We screen 9 crystals that contain arsenic for a formation energy of 0.14 eV/atom, allowing 0.01 eV/atom, with sequential PBE calculations in the unnamed plane-wave code.

We list the known mean atomic mass of the candidates below.

```
candidate    structure  mean atomic mass (u)
GaIn5As6            Cm                  91.1
Ge3Sn3As8           R3                  83.8
Al2Ga2AsPN2         P2                  40.9
Li2BiAsF12         P-1                  32.9
Al4BiSbAs2         R3m                  73.6
Al2Ga3SbAs4        R3m                  68.5
In3As2P           P3m1                  87.5
Al3Ga4InAs8       P3m1                  67.1
Mg3As2           Pn-3m                  44.6
```

Earlier results for crystals that contain arsenic show that those with a higher mean atomic mass mostly have a higher formation energy, and this guides the choice of candidates.

The first candidate is Mg3As2, whose formation energy comes out at -0.47 eV/atom.

To bring the value up, we move to Al3Ga4InAs8, which has a higher mean atomic mass (67.1 u). Its result is -0.37 eV/atom.

Since the result is too low, the next candidate has a higher mean atomic mass. Ge3Sn3As8 (83.8 u) gives 0.15 eV/atom.

This crystal fulfils the criterion, which concludes the search.